The target is a uniaxial stress of 0.12 GPa for SiPbS3 (R3c), within 0.02 GPa. The setting to vary is strain along [0001] under uniaxial stress. Each run uses PBEsol in Quantum ESPRESSO. The settings at which a calculation may be performed are restricted to -2, -1, +1 and +2 %.

A first calculation at −1 % gives −0.12 GPa. So far the result was too low. It is known that more stretching needs more tensile stress. That pointed to +2 % as the next setting. The run gave 0.25 GPa.

A linear estimate puts the target near +0.9 %. The nearest setting available is +1 %. There the result is 0.12 GPa. This result is within the tolerance. In total the search used three runs.